Search over the share of Au replaced by Ag for a target density of CuAu5Sn6 (R-3)

The aim was to find the share of Au replaced by Ag at which the density of CuAu5Sn6 (R-3) reached 10.41 g/cm³ within 0.10 g/cm³. This was determined from r2SCAN calculations in VASP. The grid of settings comprised 0, 20, 60, 80 and 100 % only.

Starting at 60 %, we obtained 9.20 g/cm³.

A second run was needed to determine the direction, because the value was too low. At 80 % it gave 8.70 g/cm³.

According to a linear estimate based on the last two runs, the target lay at about 12 %. The next run was therefore made at 20 %, giving 10.36 g/cm³.

This was within the tolerance, and the search ended.

For reference, the runs were collected in the table below, arranged in the sequence in which they were made.

| share replaced (%) | density (g/cm³) |
|---|---|
| 60 | 9.20 |
| 80 | 8.70 |
| 20 | 10.36 |